The goal is a band gap of 0.936 eV for Al2Ga6Te3Se3S2 (Pm), give or take 0.040 eV. The question is what pressure gets there. We use GLLB-SC calculations in GPAW to find out. These calculations start from structures that were already relaxed with r2SCAN+D3(BJ). Runs were possible at a fixed set of settings only. These were 0, 1.5, 3, 4.5 and 6 GPa.

The first run is at 0 GPa. It gives 1.682 eV. The search began at an extreme setting. The result came out too high. Only settings on one side can bring it down, so 3 GPa is next. The new value is 1.206 eV.

A straight line through the last two runs hits the target at about 4.7 GPa. The nearest available setting is 4.5 GPa. It gives 1.064 eV. Draw a straight line through the last two points. It reaches the target near 5.9 GPa. At 6 GPa, the nearest option, the result is 0.954 eV. The value is within the tolerance. No further runs are needed.